This search looks for the strain along [001] under uniaxial stress that gives Zr2SiPbO8 (I-4m2) a minimum direct gap of 2.148 eV ± 0.007 eV. The runs are made with vdW-DF-cx in VASP 6.6.1. The geometries come from an earlier relaxation with PBEsol. The available settings are limited to 0, +0.8, +1.6 and +2.4 %.

The first run, at 0 %, gives 2.250 eV. The first run used an end setting. Its result is too high. So the remaining candidates all lie on one side. The run at +0.8 % comes next. It yields 2.200 eV.

The linear estimate from the last two runs is about +1.63 %. The next run uses the nearest available setting, +1.6 %, and gives 2.151 eV. This meets the target of 2.148 eV. The search took three runs.